At which biaxial strain in the (110) plane does the in-plane stress of BeS (zinc blende) reach 3.177 GPa, within 0.300 GPa? Calculations with PBEsol in VASP 6.6.1 are used to answer this question. Calculations are available only at the following settings: -1.5, -0.75, +0.75 and +1.5 %.

An initial run is made at -0.75 %, and it gives -1.676 GPa.

It is well established that more stretching needs more tensile stress. As the current result was too low, the setting +0.75 % was the sensible next choice, and it returned 1.612 GPa.

A straight line through the last two runs reaches the target at about +1.46 %. The nearest available setting is +1.5 %, which gives 3.164 GPa.

The result falls within the tolerance, which concludes the search.